The maximum zone-centre phonon frequency without LO shift of ZrHfO4 (Cmmm) is to reach 736 cm⁻¹ within 1 cm⁻¹. The biaxial strain in the (001) plane needed is found by calculations with PBE in VASP. Calculations can be run at 0, +0.5, +1 and +1.5 % and at no other settings.

At 0 % the value is 763 cm⁻¹. The first run used the extreme setting, and its value was too high, so only settings on one side remain. Next is +0.5 %, giving 755 cm⁻¹. By a straight line through the last two runs, the target lies at about +1.69 %. Run at +1.5 %, the nearest available: 737 cm⁻¹. The search is complete after three runs, as this result lies within tolerance.